## Identification among films with (010) faces that contain selenium of a crystal with a given electron affinity

The question addressed here is which of 15 films with (010) faces that contain selenium reaches an electron affinity of 3.362 eV, with a tolerance of 0.070 eV. It is answered by calculating the electron affinity with r2SCAN in VASP, candidate by candidate. Earlier calculations provide the band gap for every candidate, as given in the following table.

\begin{tabular}{lrrr}
\hline
candidate & crystal structure & film & band gap (eV) \\
\hline
Mg3SnPb2Se6(010) & C2/m & 12.4 Å & 1.159 \\
AgSbSe(010) & Pnma & 6.4 Å & 0.978 \\
Zn3SeS2(010) & Imm2 & 17.3 Å & 2.456 \\
Cu2GeSe3(010) & Cc & 11.9 Å & 0.311 \\
Cu2SiSe3(010) & Cc & 11.6 Å & 0.485 \\
Sn3Te2Se(010) & C2/m & 13.1 Å & 0.694 \\
FeAsSe(010) & P2\_1/c & 5.8 Å & 0.276 \\
LiInSe2(010) & Pna2\_1 & 8.4 Å & 2.345 \\
Sc2Ge2Te4Se(010) & Cm & 8.6 Å & 1.133 \\
KSeCN(010) & Pbcm & 6.7 Å & 4.362 \\
Sc2GeTe3Se(010) & Imm2 & 8.7 Å & 0.452 \\
HfTiSe4(010) & P2\_1/m & 7.7 Å & 1.004 \\
Pb5Se2S3(010) & Immm & 12.2 Å & 1.564 \\
Ge6TeSe5(010) & Cm & 17.8 Å & 0.771 \\
Cd3Se2S(010) & Cmc2\_1 & 11.0 Å & 1.657 \\
\hline
\end{tabular}

In earlier results for films with (010) faces that contain selenium, those with a larger band gap have, for the most part, a smaller electron affinity. The selection of candidates takes this into account.

FeAsSe(010) is taken as the starting candidate, and its electron affinity is found to be 4.647 eV. That is too high, so the next candidate has a larger band gap: Cd3Se2S(010), at 1.657 eV. It gives 4.376 eV. Too high, so LiInSe2(010) is tried next, with a larger band gap of 2.345 eV. Its result is 3.941 eV. With the value too high, Zn3SeS2(010) is chosen next for its larger band gap of 2.456 eV. The calculation returns 3.562 eV. With the value too high, KSeCN(010) is chosen next for its larger band gap of 4.362 eV. The calculation returns 1.607 eV. The search ends here without a match. Judging by the results obtained so far and by the rule that guided the search, the crystal sought should have a band gap between 2.456 eV and 4.362 eV, yet none of the candidates not yet computed falls within that interval. The closest value found was that of Zn3SeS2(010), at 3.562 eV.